Which of 13 crystals that contain carbon has a formation energy of -0.95 eV/atom, within 0.05 eV/atom? The formation energy is calculated with PET-OMAD-S in UPET 0.3.1, one candidate at a time. The table lists the mean nearest-neighbour distance of every candidate, taken from earlier calculations.

| candidate | structure | mean nearest-neighbour distance (Å) |
|---|---|---|
| Ti6C5 | C2/m | 2.0674 |
| LiSi2C4 | Amm2 | 1.6754 |
| Si9GeSnC | Cm | 2.2337 |
| Nb3VSiC3 | P3m1 | 2.2094 |
| Nb4C5 | I4/m | 2.1561 |
| TaNb3C4 | Pm-3m | 2.2243 |
| Hf3TiC4 | Pm-3m | 2.2730 |
| HfTaNb2C4 | I-4m2 | 2.2296 |
| W2Si3C5 | R3m | 1.9247 |
| WC | Cmcm | 2.1290 |
| TaAlSiC | R3m | 2.2386 |
| HfSi3C4 | P3m1 | 1.9318 |
| ZrSi5C6 | R3 | 1.9047 |

Among crystals that contain carbon, a larger mean nearest-neighbour distance has mostly gone with a lower formation energy in earlier results. The search uses this as a guide. Run 1: WC, with a formation energy of 0.34 eV/atom. The result exceeds the target. Next comes Hf3TiC4, whose mean nearest-neighbour distance is larger at 2.2730 Å. Result: -0.95 eV/atom. This matches -0.95 eV/atom within the tolerance. The search ends here.